Finding the biaxial strain in the (0001) plane that gives HgCdSe2 (R3m) a chosen mean nearest-neighbour distance

The task: find the biaxial strain in the (0001) plane at which HgCdSe2 (R3m) has a mean nearest-neighbour distance of 2.602 Å, to within 0.001 Å. We compute with LDA in SIESTA 5.4.2. Only -3, -2, -1 and 0 % are available as settings for the runs.

The first run, at 0 %, gives 2.622 Å. We know that stretching a crystal usually moves its atoms apart. With the current value too high, this points to -2 %, which yields 2.608 Å. Through the last two results, a straight line hits the target near -2.9 %. At -3 %, the nearest setting we can use, we get 2.602 Å. This matches the target 2.602 Å within the tolerance, so no further run is needed. The search uses three runs.